### Searching films with (100) faces for a target work function

This search goes through 11 films with (100) faces to find one with a work function of 4.182 eV within 0.080 eV. Candidates are calculated one by one using PBE in SIESTA.

The table below lists the mean nearest-neighbour distance of each candidate, taken from earlier calculations.

```
candidate	crystal structure	film	mean nearest-neighbour distance (Å)
VO2(100)	P4_2/mnm	11.3 Å	1.8571
RuO2(100)	–	11 Å, O at the surface	1.9411
TaNbSe8(100)	P422	18.0 Å	2.6341
Ir5S2O8(100)	–	11 Å, S at the surface	2.0100
BaAl4(100)	–	9 Å, Al at the surface	2.8664
NbWO4(100)	Cmmm	14.1 Å	1.9810
ZrCo2Si2(100)	I4/mmm	9.3 Å	2.3608
Al3Sn(100)	I4/mmm	8.5 Å	2.8907
BaNiCuAs2(100)	I-4m2	4.2 Å	2.5021
SrPd2As2(100)	I4/mmm	6.7 Å	2.6595
Pb2SeS(100)	Pmmn	6.5 Å	2.9553
```

Earlier results for films with (100) faces show that those with a larger mean nearest-neighbour distance mostly have a smaller work function. We use this to guide the choice.

1. The search begins with NbWO4(100). Its work function is 4.643 eV.
2. The value is above the target, so we go to a larger mean nearest-neighbour distance. ZrCo2Si2(100), with 2.3608 Å, gives 4.255 eV.

This is the crystal we were looking for, so the search stops here.